Our question is which of 13 crystals of space group Cmmm that contain oxygen has a density of 6.2 g/cm³, allowing a tolerance of 0.2 g/cm³. We calculate the density with MACE-MPA-0 in MACE 0.3.16, one candidate after another.

Before calculating anything, we collect the known mean atomic mass of every candidate in a table.

```
candidate,mean atomic mass (u)
Hf3SnO8,65.2
HfRu2Pb3O9,76.4
La2LuAl3O9,45.2
Ba3ZrSn2O9,59.0
Pt2PbO3,107.6
BaCaZr2O6,45.6
SiTeO4,36.6
Ba3Ti2SnO9,51.4
SiGeO4,27.5
Ba4Zr5SnO15,54.6
La3Al2FeO9,44.7
Sr4WMoO8,54.2
Ir2RuWO8,66.4
```

Earlier work on crystals of space group Cmmm that contain oxygen shows a trend that helps here, since a higher mean atomic mass tends to come with a higher density. Following this trend, we can pick the next candidate more sensibly.

To get started, we calculate SiGeO4 and obtain 5.1 g/cm³.

That falls short of the target, so we move to a higher mean atomic mass and calculate SiTeO4 (36.6 u). The result is 5.4 g/cm³.

From a linear estimate based on the last two results, the target lies at a mean atomic mass of about 60.9 u. Among those left, Ba3ZrSn2O9 is nearest (59.0 u) and gives 6.6 g/cm³.

Estimate by straight line: mean atomic mass ≈ 51.5 u. Next Ba3Ti2SnO9 (51.4 u): 6.3 g/cm³.

This crystal therefore meets the target of 6.2 g/cm³ within the tolerance, and the search stops after four runs.